**Finding the biaxial strain in the (100) plane that gives HfPtS4 (P2/m) the wanted volume per atom**

For HfPtS4 (P2/m), the biaxial strain in the (100) plane is varied until the volume per atom is 20.21 Å³ within 0.06 Å³. Each run is a rev-vdW-DF2 calculation in VASP 6.6.1. Runs are possible only at -2.4, -1.2, 0, +1.2 and +2.4 %.

The first run, at 0 %, gives 20.31 Å³. Next run: -1.2 %, chosen because the value is too high and stretching a crystal usually gives it more volume. It gives 20.03 Å³. No setting meets the target of 20.21 Å³. The results of -1.2 % and 0 %, neighbouring settings, lie on either side of it, but neither is within the tolerance. Closest is 0 %, with 20.31 Å³. A straight line between the two results reaches 20.21 Å³ at about -0.4 %.